## Effect of pressure on the lattice parameter a of Ti (P6/mmm)

The aim is to find the pressure at which the lattice parameter a of Ti (P6/mmm) reaches 4.56 Å, within 0.01 Å. This is determined by calculations with spline MEAM in LAMMPS 22 Jul 2025. The setting can take only the values 0, 3, 6 and 12 GPa, and no others are available for calculation.

A first calculation at 0 GPa gives a value of 4.61 Å.

At this stage the result was too high. It is known that pressure usually shortens the lattice parameters. Accordingly, the search moved to 3 GPa, where the calculated value was 4.56 Å. This satisfies the tolerance. In total the search comprised two runs.